Using VASP 6.6.1 and PBEsol, a series of runs was performed on ScRu (CsCl type) to locate the share of Ru replaced by Cu at which its mean nearest-neighbour distance equals 2.7693 Å within 0.0020 Å. The available settings are limited to 0, 25, 50, 75 and 100 %.

The value obtained at 50 %, the starting point, is 2.7590 Å. This is below the target. Since a single run does not show which direction to take, a second run is made at 100 %, giving 2.7825 Å.

Fitting a straight line to the two most recent points suggests about 72 %. The closest setting that can be used is 75 %, where the result is 2.7697 Å. As this lies within the tolerance around the target value, 2.7693 Å, the search stops here after three runs.